We look for the thickness of a film with (11-20) faces that brings the surface energy of MgGeN2 (P3m1) to 1.164 J/m² within 0.010 J/m², using PBEsol in Quantum ESPRESSO 7.5. The set of possible settings consists of 4.8, 6.4, 8 and 9.6 Å and nothing in between.

We start at 6.4 Å and obtain 1.216 J/m². This exceeds the target, and one point cannot tell the direction. A second run at 4.8 Å gives 1.391 J/m². The value drifts away from the target, so we switch to 8 Å. The result is 1.213 J/m². That moves toward the target but falls short, so the next run is at 9.6 Å, which yields 1.161 J/m². The search ends at 9.6 Å, where the value of 1.161 J/m² meets the target, after four runs.